**Matching a target elastic constant C12 across crystals with the zinc-blende structure**

Among 14 crystals with the zinc-blende structure, we look for one with an elastic constant C12 of 176 GPa within 5 GPa. r2SCAN calculations in VASP handle one candidate after the other.

From earlier calculations, the volume per atom of every candidate is known:

| candidate | volume per atom (Å³) |
|---|---|
| MnSe | 26.0 |
| HgTe | 35.6 |
| GaSi | 21.9 |
| GaN | 11.4 |
| BeSe | 17.2 |
| TlAs | 30.7 |
| BN | 5.9 |
| BP | 11.6 |
| HgSe | 29.7 |
| GaGe | 23.3 |
| CuI | 27.3 |
| InAs | 28.5 |
| BSb | 18.2 |
| SiC | 10.3 |

For crystals with the zinc-blende structure, earlier results link a larger volume per atom to a lower elastic constant C12 in most cases, and the choice of the next candidate follows this trend. We start with TlAs, whose elastic constant C12 comes out as 37 GPa. That is too low, so the next candidate has a smaller volume per atom: SiC, at 10.3 Å³. It gives 134 GPa. Too low, so we choose BN, whose volume per atom is smaller at 5.9 Å³. Its result is 177 GPa. This is the crystal the search looks for, so the search stops.